## Which pressure gives MoSi2 (I4/mmm) the wanted volume per atom

This entry searches for the pressure at which MoSi2 (I4/mmm) has a volume per atom of 13.40 Å³, within 0.02 Å³. All runs use SevenNet-l3i5 in SevenNet. Runs are available only at 0, 1.5, 3 and 6 GPa.

At 6 GPa, the first run gives 13.23 Å³. Current value: too low. It is known that pressure lowers the volume per atom. That points to 1.5 GPa, which gives 13.51 Å³. By a straight line through the last two results, the target lies near 3.3 GPa. So the next run is at 3 GPa. It gives 13.41 Å³. This meets the target of 13.40 Å³. No further runs.